Search for the pressure that brings the lattice parameter b of SnO (Cmc2_1) to 4.73 Å, within 0.02 Å. The values are calculated with rev-vdW-DF2 in VASP. Only the following settings are available: 0, 2, 4 and 6 GPa.

The first run is at 0 GPa. It gives 5.15 Å. Because pressure usually shortens the lattice parameters and the current value is too high, the next setting to try is 4 GPa. This yields 4.83 Å. From the last two runs, a straight line puts the target at about 5.2 GPa. At 6 GPa the value is 4.73 Å. The run at 6 GPa gives 4.73 Å. This meets the target of 4.73 Å. The search took three runs.

The table lists all runs described above, in the order they were made.

```
pressure (GPa)  b (Å)
0                5.15
4                4.83
6                4.73
```